**Matching a desired maximum zone-centre phonon frequency without LO shift within a set of crystals of space group Imm2 that contain carbon**

Among 15 crystals of space group Imm2 that contain carbon, I looked for one with a maximum zone-centre phonon frequency without LO shift of 911 cm⁻¹ within 50 cm⁻¹, calculating the maximum zone-centre phonon frequency without LO shift with PET-MAD-S 1.6 in UPET for one candidate at a time. The mean atomic mass of each candidate is already known and is listed in the table below.

| candidate | mean atomic mass (u) |
|---|---|
| Ti2Al2CN | 29 |
| Ti2VCN2 | 31 |
| Li3SiC2 | 12 |
| GePbC14 | 28 |
| HfTaNbC3 | 81 |
| Zr2HfCN2 | 67 |
| GeSnPb2C2 | 105 |
| Ti2NbCN2 | 38 |
| Ta3NbWC5 | 88 |
| Li3SnC2 | 27 |
| GeSn4C | 93 |
| GeSn5C4 | 71 |
| Li3GeC2 | 20 |
| TiSi4C5 | 22 |
| Hf2Nb3SiCN3 | 72 |

Earlier results for crystals of space group Imm2 that contain carbon show that those with a higher mean atomic mass mostly have a lower maximum zone-centre phonon frequency without LO shift. I used this trend to guide the choice of candidates.

The first candidate was Li3GeC2, for which I obtained a maximum zone-centre phonon frequency without LO shift of 1891 cm⁻¹. This is too high, so I turned to a crystal with a higher mean atomic mass: HfTaNbC3, whose mean atomic mass is 81 u. It gave 619 cm⁻¹. Drawing a straight line through the two most recent points, I expect the target at a mean atomic mass of roughly 67 u. I therefore calculated Zr2HfCN2, whose mean atomic mass of 67 u is the closest left, and obtained 576 cm⁻¹. The result for Zr2HfCN2 moved away from the target, contrary to the rule of thumb, so the mean atomic mass is evidently not all that matters. I continued the search nonetheless. Since the result is below the target, the next candidate was Ti2NbCN2, with a lower mean atomic mass of 38 u. This gave 623 cm⁻¹. With the result too low, I selected TiSi4C5, which has a lower mean atomic mass of 22 u. It yielded 882 cm⁻¹. This crystal is therefore the one I was looking for.